# Tuning the volume per atom of TiCo6Mo (P-6m2) through the biaxial strain in the (0001) plane

The volume per atom of TiCo6Mo (P-6m2) should come to 10.59 Å³, within 0.02 Å³. Runs with PBEsol in GPAW search for the biaxial strain in the (0001) plane that gives it. The only available settings are -3, -2, -1 and 0 %.

A first run at 0 % yields 11.07 Å³. The value so far is too high. Since stretching a crystal usually gives it more volume, the next run uses -1 %, which gives 10.91 Å³. A straight line through the two latest runs hits the target at about -3.0 %. At -3 %, the nearest available setting, the result is 10.60 Å³. This is within tolerance of the target, so the search ends.